### The share of Cd replaced by Zn at which CdTe (zinc blende) attains a given volume per atom

The question is at which share of Cd replaced by Zn the volume per atom of CdTe (zinc blende) reaches 32.51 Å³, within 0.30 Å³. Calculations with PBEsol in VASP answer it. Calculations are available only at 0, 25, 50, 75 and 100 %.

The search starts at 100 %, which gives 27.93 Å³. The first run, at the extreme end of the available settings, gives a value below the target, so only the settings on one side remain. The next is 50 %, which gives 30.96 Å³. Drawn through the last two runs, a straight line meets the target at about 24 %. The next run is at 25 %, the nearest setting, and gives 32.54 Å³. This lies within the tolerance, and the search ends after three runs.

The table below summarizes every run, arranged in the sequence in which it was performed.

```
share replaced (%),volume per atom (Å³)
100,27.93
50,30.96
25,32.54
```